Which of these 12 crystals of space group P-4m2 has a density of 13.4 g/cm³, within 0.2 g/cm³? To find out, we calculate the density candidate by candidate, with PET-OMat-S in UPET 0.3.1.

The table below lists the mean atomic mass of each candidate, which is already known.

```
candidate    mean atomic mass (u)
V3Zn3Ga2N2                  51.64
Hf8N5                      115.23
AlPtMo6                     99.72
CdCuO2                      51.99
AlGa2AsN4                   37.17
Mn2CuAuAs2                  86.71
GaBP2                       35.62
Ni2RuSi3                    50.45
In2AsN                      79.64
Ca2AgAuSb4                 109.00
Ba2Mg4Pb3Sb                111.52
ScGaN2                      35.67
```

In earlier results for crystals of space group P-4m2, crystals whose mean atomic mass is higher mostly have a density that is higher. This gives us a reasonable order in which to try the candidates.

We start the search with In2AsN and obtain 6.0 g/cm³. Since the value is too low, the next candidate should have a higher mean atomic mass. We take Hf8N5, with 115.23 u, which gives 13.3 g/cm³. That matches the target of 13.4 g/cm³, so this is the crystal we wanted, and the search is complete after two runs.